This section looks at the mean nearest-neighbour distance of Cd4Hg2SeS5 (P3m1). We look for the biaxial strain in the (11-20) plane where it equals 2.5753 Å, within 0.0020 Å. All runs use Stillinger-Weber in LAMMPS 22 Jul 2025. Only the following settings are possible for the runs: 0, +1.5, +3 and +4.5 %.

The first run is at +1.5 %. It gives 2.5515 Å. The result was too low, so the setting had to change. From physics, stretching a crystal usually moves its atoms apart. This points to +3 %, which gave 2.5621 Å. Fitting a straight line to the last two runs, we expect the target at about +4.9 %. We run at +4.5 %, as close as we can get. The result is 2.5741 Å. This is within the tolerance of the target, so the search ends.